Target: a longitudinal speed of sound of 7.47 km/s, within 0.20 km/s, among 9 crystals of space group R3m. Each candidate is calculated in turn with PBE+D3(BJ) in VASP.

For each candidate, the mean nearest-neighbour distance is already known from earlier calculations:

```
candidate  mean nearest-neighbour distance (Å)
ZnSiN2                                   1.779
GaBP2                                    2.066
BiPTe2S                                  2.813
Mg2AsI                                   2.602
Mg2PBr                                   2.482
As2Te2Se                                 2.782
Mg2AsBr                                  2.552
AsPTe2Se                                 2.743
Al2PN                                    2.024
```

Guided by earlier results for crystals of space group R3m, where a larger mean nearest-neighbour distance mostly came with a lower longitudinal speed of sound, the search picks candidates accordingly.

Mg2AsI was calculated first and gives 3.42 km/s. With the result too low, the search moves to ZnSiN2, whose mean nearest-neighbour distance is 1.779 Å, a smaller value. It yields 7.95 km/s. Next, Al2PN, picked for its larger mean nearest-neighbour distance of 2.024 Å because the last value was too high. It returns 8.32 km/s. Against expectation, Al2PN lands further from the target. Mean nearest-neighbour distance alone does not decide the outcome, and the search goes on. Next, GaBP2, picked for its larger mean nearest-neighbour distance of 2.066 Å because the last value was too high. It returns 7.58 km/s. Since this crystal fits, the search stops after four runs.